At what pressure does the mean nearest-neighbour distance of TiC (rock salt) come to 2.147 Å? A result within 0.001 Å is accepted, and each run is made with PBEsol in Quantum ESPRESSO. It is assumed that runs are possible at 0, 3, 6 and 9 GPa and at no other settings.

First, the calculation is carried out at 3 GPa. The result is 2.139 Å. It is known that pressure usually brings the atoms closer together. With the current value too low, the setting is therefore moved to 0 GPa, and 2.147 Å is obtained. This value is accepted, as it lies within the tolerance of the target.